Using PET-OMat-S in UPET 0.3.1, we look for the biaxial strain in the (010) plane at which W2MoSi6 (C222) reaches a maximum zone-centre phonon frequency without LO shift of 426.19 cm⁻¹, allowing 4.00 cm⁻¹ either way. Runs can only be done at the following settings: -3.6, -2.4, -1.2 and 0 %.

At -1.2 %, the first calculation gives 432.60 cm⁻¹.

The value is too high, but one run does not show the direction. We try 0 % next and get 414.41 cm⁻¹. So the target of 426.19 cm⁻¹ is bracketed by two neighbouring settings, -1.2 % and 0 %, without either being close enough. The closest result is 432.60 cm⁻¹, for -1.2 %. A linear estimate between the two puts the crossing at about -0.8 %.